Search over thickness of a film with (11-20) faces for AlInAs2 (P3m1). Goal: mean nearest-neighbour distance = 2.458 Å within 0.002 Å. Runs: PBEsol, GPAW. Runs are available only at 4.1, 8.3, 12.4 and 16.6 Å.

The first calculation, at 8.3 Å, gives 2.487 Å.

Value too high. Probe at 4.1 Å to find the direction: 2.458 Å. The result is close enough to 2.458 Å. Search ends.